For BaTiO3 (Amm2), the task is to find the shear strain between [001] and [010] at which the minimum direct gap comes to 4.98 eV, give or take 0.02 eV. The runs were done with HISS+SOC in the unnamed code. The structures were not relaxed with the same method. That step had been done with HSE06 beforehand. Keep in mind that we can only run the calculations at 0, +1.8, +3.6 and +5.4 %, so the answer has to be one of those settings.

I started at 0 %, which gives 5.07 eV. Starting at an extreme setting has a useful consequence here: the value was too high, so every remaining candidate lies on the same side. The next run used +1.8 % and returned 5.01 eV. The value moved toward the target, though not far enough. Going further, to +3.6 %, gives 4.92 eV. Between +1.8 % and +3.6 % there is no setting left to try, and neither result is within the tolerance of the target. The target, 4.98 eV, lies between them. The nearest result is that of +1.8 %, 5.01 eV, and a linear interpolation puts the crossing at about +2.4 %.